Question: at which biaxial strain in the (0001) plane does the band gap of GaInS3 (R3c) reach 0.224 eV, within 0.010 eV? We answer it with calculations using PBEsol in the unnamed code. The available settings are -3, -1.5, 0 and +1.5 %. There are no runs at any other setting.

We start at 0 %. That gives 0.351 eV. -1.5 % next, since the result is too high and a single run shows no direction. It gives 0.416 eV. Wrong direction. We go to +1.5 %, on the other side, and get 0.229 eV. That is within the tolerance, so the search stops here.